**Which of the crystals with the rock-salt structure meets a shear modulus target**

Question: which of 8 crystals with the rock-salt structure has a shear modulus of 17.4 GPa, within 1.0 GPa? The shear modulus is calculated for one candidate at a time with PBEsol in VASP. Mean nearest-neighbour distance of each candidate, from earlier calculations:

```
candidate  mean nearest-neighbour distance (Å)
BP                                        2.15
AlP                                       2.52
GaP                                       2.55
ScN                                       2.24
CaS                                       2.82
CoSe                                      2.42
CuSe                                      2.53
AgI                                       2.99
```

Guide for the search: in crystals with the rock-salt structure, earlier results pair a larger mean nearest-neighbour distance mostly with a lower shear modulus.

1. The first candidate, AlP, gives 47.9 GPa.
2. Since the value is above the target, CaS follows, with its larger mean nearest-neighbour distance of 2.82 Å. It gives 41.9 GPa.
3. A larger mean nearest-neighbour distance should lower the result. Candidate AgI (2.99 Å) gives 14.0 GPa.

End of search, three runs in total. By the results and the rule used to choose candidates, the mean nearest-neighbour distance sought lies between 2.82 Å and 2.99 Å. No untried candidate has a mean nearest-neighbour distance in this window. Closest: AgI, with 14.0 GPa.